The target is an ionisation energy of 4.8 eV, within 0.1 eV, and the candidates are 13 films with (11-20) faces that contain bromine. Calculations with PBE in VASP 6.6.1 are run for one of them at a time. Before choosing, we list the band gap of each candidate, which earlier calculations have already provided.

| candidate | crystal structure | film | band gap (eV) |
|---|---|---|---|
| CuAgBr2(11-20) | R3m | 8.4 Å | 1.0 |
| CrCuAsBr(11-20) | R3m | 7.4 Å | 0.3 |
| Li4BrCl3(11-20) | R-3m | 5.6 Å | 4.2 |
| KBrO3(11-20) | R3m | 18.1 Å | 4.1 |
| Cs3HBr2(11-20) | P-6m2 | 4.9 Å | 2.7 |
| Ag2BrCl(11-20) | R-3m | 6.1 Å | 0.7 |
| K5BrCl4(11-20) | R-3m | 6.8 Å | 3.8 |
| Cu3Ag2BrCl4(11-20) | R3m | 5.9 Å | 1.4 |
| Hg2PBr(11-20) | R3m | 6.5 Å | 1.8 |
| BaYbPBr(11-20) | R3m | 8.9 Å | 1.2 |
| Na2BrCl(11-20) | R-3m | 10.4 Å | 3.8 |
| NaAgBrCl(11-20) | R3m | 6.2 Å | 2.5 |
| CsKBr2(11-20) | R-3m | 5.0 Å | 4.1 |

Among films with (11-20) faces that contain bromine, a larger band gap has mostly gone with a higher ionisation energy in earlier results. We use this to decide which candidate to try.

The first candidate is Cu3Ag2BrCl4(11-20), and its ionisation energy comes out as 5.5 eV.

That is too high, so we turn to a crystal with a smaller band gap: CrCuAsBr(11-20), whose band gap is 0.3 eV. It gives 4.8 eV.

This is the crystal we were looking for, and the search ends here.